# Pressure as a control on the volume per atom of InSb (zinc blende)

Using r2SCAN in VASP 6.6.1, we look for the pressure that brings the volume per atom of InSb (zinc blende) to 33.18 Å³, allowing a tolerance of 0.10 Å³. Calculations are available only at the following settings: 0, 1, 2 and 3 GPa.

The first run, at 0 GPa, gives 35.26 Å³. The current value is too high, and the physics offers a clear guide here: pressure lowers the volume per atom. Following this, the search turns to 2 GPa, where the value is 33.80 Å³. A linear estimate from the last two results places the target near 2.8 GPa. We therefore run at 3 GPa, the closest available setting, and obtain 33.19 Å³. This meets the target of 33.18 Å³ within the tolerance, which concludes the search after three runs.